The question is at which pressure the change in volume per atom of SiC (Pnnm) reaches -4.541 %, within 0.200 %. It is answered by calculations with Tersoff in LAMMPS. At settings other than 4, 8, 12 and 16 GPa, no runs could be done.

A first run is made at 8 GPa. It gives -2.565 %. The result exceeds the target, and one run alone does not show which way the setting should change. A second run at 4 GPa gives -1.510 %. Drawing a straight line through the two most recent results gives an estimate of about 15.5 GPa. At the nearest available setting, 16 GPa, the value is -4.551 %. This lies within the tolerance, and the search ends after three runs.

Each of the runs discussed above appears in the table below, in order of execution.

| pressure (GPa) | change in volume (%) |
|---|---|
| 8 | -2.565 |
| 4 | -1.510 |
| 16 | -4.551 |